**Candidate crystals that contain lutetium for a prescribed maximum zone-centre phonon frequency without LO shift**

We seek a crystal with a maximum zone-centre phonon frequency without LO shift of 790 cm⁻¹, within 20 cm⁻¹, among 12 crystals that contain lutetium. Each candidate is calculated in turn with SevenNet-0, using SevenNet. Previous calculations have determined the bulk modulus of all candidates. The table gives these results.

```
candidate	bulk modulus (GPa)
BaLuAl4Ge4 (P2/m)	56.12
LuNbO4 (Cmmm)	171.58
Lu4PClO4 (C2/m)	68.43
CaLuAl4Ge4 (P2/m)	60.91
LuMnCoSi2 (I-4m2)	145.63
LuScTa2O8 (Imm2)	183.66
LuAg2RuO4 (C2/m)	124.83
LuYO3 (P-3m1)	153.70
LuSc3Al2Ga2O12 (R3)	169.17
LuTaO4 (P2_1/c)	77.55
LuTaSiGeO8 (I-4m2)	192.40
LuGaIn2 (P4/mmm)	53.27
```

Among crystals that contain lutetium, the bulk modulus and the maximum zone-centre phonon frequency without LO shift mostly rise together, according to earlier results. The search uses this relation.

The first candidate is LuNbO4. Its maximum zone-centre phonon frequency without LO shift comes out as 744 cm⁻¹. Since the result is too low, a candidate with a higher bulk modulus is chosen. LuScTa2O8 has a bulk modulus of 183.66 GPa and gives 787 cm⁻¹. This crystal is therefore the one sought, and the search ends.